Problem: at which share of Sb replaced by P does the estimated Vickers hardness of In4Sb3As (P-43m) reach 4.48 GPa, within 0.08 GPa? We answer this with calculations using PET-OMat-S in UPET. Runs are possible only at the settings 0, 33.3, 66.7 and 100 %.

At 33.3 %, the calculation gives 3.31 GPa. This is too low. One run alone does not tell us which way to go, so we try 0 %. It gives 2.81 GPa. Going that way made things worse. So we go the other way, to 100 %, and obtain 4.51 GPa. At 100 % we obtain 4.51 GPa. This lies within the tolerance, so the answer is 100 %. The search used three runs.